Finding the thickness of a film with (110) faces that gives ZnS (zinc blende) a chosen electron affinity

Calculations with PBE in CP2K are used to find the thickness of a film with (110) faces at which the electron affinity of ZnS (zinc blende) comes to 3.655 eV, within 0.020 eV. All structures used here had first been relaxed with PBEsol. For this question the available settings are 3.8, 7.6, 11.4 and 15.1 Å. No other values can be computed.

The result of the first run, at 11.4 Å, is 3.610 eV. This is too low. With only one run, the direction is not yet known, so a second run is made at 15.1 Å. It gives 3.666 eV. The result lies within the tolerance, and the search stops here.